### Determination of the share of Al replaced by Ga that yields a prescribed band gap in Al2AsP (Pmn2_1)

The aim is a band gap of 1.159 eV for Al2AsP (Pmn2_1), with a tolerance of 0.010 eV. The required share of Al replaced by Ga is located by a series of PBEsol calculations in VASP. The settings considered here are restricted to 0, 25, 50, 75 and 100 %.

Starting at 25 %, the calculation gives 1.226 eV. The value is too high. To determine which way the setting should be changed, a further run is performed at 50 %, which gives 1.224 eV. The change was in the correct direction but insufficient. A run further on, at 100 %, yields 1.039 eV. A linear estimate from the last two runs places the target near 68 %. The closest setting available is 75 %, and it yields 1.162 eV. This lies within the tolerance, and the search was concluded after four runs.

The calculations are summarised below in the order of their execution.

```
share replaced (%),band gap (eV)
25,1.226
50,1.224
100,1.039
75,1.162
```